**Setting strain along [1-100] under uniaxial stress for a target uniaxial stress in MgZn5O6 (P3m1)**

This entry seeks the strain along [1-100] under uniaxial stress at which MgZn5O6 (P3m1) has a uniaxial stress of 1.4 GPa. A deviation of 0.3 GPa is accepted. The runs use rigid-ion Morse in LAMMPS. Only the settings -3, -1.5, +1.5 and +3 % are available for runs.

The first run, at -1.5 %, gives -1.5 GPa.

The value so far is too low. It is known that more stretching needs more tensile stress. The next setting is chosen on the side this points to. That setting is +3 %. It gives 3.0 GPa.

The last two runs define a straight line. It meets the target at about +1.4 %. At +1.5 %, the nearest setting, the value is 1.5 GPa.

The run at +1.5 % gives 1.5 GPa. This is close enough to 1.4 GPa. In total, three runs were needed.